**Finding the biaxial strain in the (001) plane at which ZrTiW2Si4 (Pm) reaches a target volume per atom**

Here the biaxial strain in the (001) plane is varied until the volume per atom of ZrTiW2Si4 (Pm) comes to 15.027 Å³, allowing 0.020 Å³ either way. Each run is a PBE calculation in GPAW. Of all the settings one might want, only -1.5, -0.75, 0, +0.75 and +1.5 % can actually be computed.

At 0 % the result is 15.230 Å³. So far the result is too high, and because stretching a crystal usually gives it more volume, the search moves to −1.5 %. That run gives 15.019 Å³. That is within tolerance of the target, so the search stops here.